For ZnO (zinc blende), the share of Zn replaced by Cd is sought that gives a mean nearest-neighbour distance of 2.0663 Å to within 0.0100 Å. Each setting is evaluated with r2SCAN in the unnamed plane-wave code. Calculations are available only at 0, 25, 50, 75 and 100 %, so the question can be answered only for these settings.

The search begins at 25 %, where the result is 2.0062 Å. This is below the target, and a single run does not show in which direction to move, so a second run is made at 50 %. It gives 2.0347 Å.

According to a linear estimate from the last two runs, the target lies at about 78 %. A run at the nearest available setting, 75 %, gives 2.0609 Å. The result is close enough to the target value of 2.0663 Å, so the search ends after three runs.